Target for this series: a maximum zone-centre phonon frequency without LO shift of 418 cm⁻¹ for NbP (I4_1md), within 2 cm⁻¹, by adjusting the biaxial strain in the (110) plane. Calculations are done with PBEsol in SIESTA 5.4.2. It should be recorded that runs were possible at -3, -1.5, 0, +1.5 and +3 % and at no other settings.

A first calculation was made at +3 %. It gave 372 cm⁻¹. Since the first run already sat at the end of the range and fell short of the target, the only settings left to test are on the opposite side. Setting 0 % was taken next and gave 394 cm⁻¹. A straight line through the last two runs reaches the target at about -3.3 %. The nearest available setting, -3 %, gave 419 cm⁻¹. This result falls within the accepted tolerance around the target of 418 cm⁻¹. No further setting was tested.